The mean nearest-neighbour distance of Bi3Sb (R3m) should come to 3.052 Å, within 0.001 Å. I searched for the biaxial strain in the (0001) plane that does this, using PET-OMAD-S in UPET 0.3.1. The calculations can only be done at 0, +0.5, +1 and +1.5 %, so those are the values to pick from.

I started at 0 %. That gave 3.042 Å.
The value is too low. From physics, stretching a crystal usually moves its atoms apart. So the next run uses +1 %. The result is 3.052 Å.
This lies within the tolerance of the target. The search took two runs.